We want to find the number of layers at which GaInSe2 (P-3m1) has a minimum direct gap of 1.2 eV, within 0.1 eV. The runs are done with PBE+D3(BJ) in VASP 6.6.1. Keep in mind that calculations are available only at 1, 2, 3 and 4 layers, so the answer has to be one of these settings.

A first run at 1 layer gives 1.6 eV. Result of the first run, at an extreme setting: too high. Settings on one side are therefore excluded, and 3 layers is run next. It gives 0.9 eV. The target lies between the results at 1 layer and 3 layers, so we try 2 layers, which lies between them. It gives 1.1 eV. The run at 2 layers gives 1.1 eV and meets the target of 1.2 eV, after three runs.